The task is to find the share of Co replaced by Ni that brings the volume per atom of LiCo2Ge (Heusler) to 10.505 Å³. A deviation of up to 0.030 Å³ is accepted. We use HISS in the unnamed plane-wave code. We can compute results at 0, 33.3, 50, 83.3 and 100 %, and at no other setting.

At 100 %, the first run yields 10.885 Å³.

The search started from an extreme setting. That run gave a value that was too high. All remaining settings therefore lie on one side. The next choice was 50 %, which gave 10.513 Å³.

The value falls within the tolerance. The search took two runs in all.